Dependence of the volume per atom of Zr2NiPtGe2 (P-4m2) on share of Zr replaced by Hf

The aim is to find the share of Zr replaced by Hf at which the volume per atom of Zr2NiPtGe2 (P-4m2) reaches 18.387 Å³, within 0.010 Å³. This is determined by calculations with PET-OMat-S in UPET. Only the settings 0, 33.3, 66.7, 83.3 and 100 % can be used for the runs.

The first run, at 83.3 %, gave 18.235 Å³.

A value below the target was obtained, and one run alone gives no direction, so 33.3 % was tried next, with the result 18.381 Å³.

The required value of 18.387 Å³ is reproduced within the tolerance. No further settings were tried.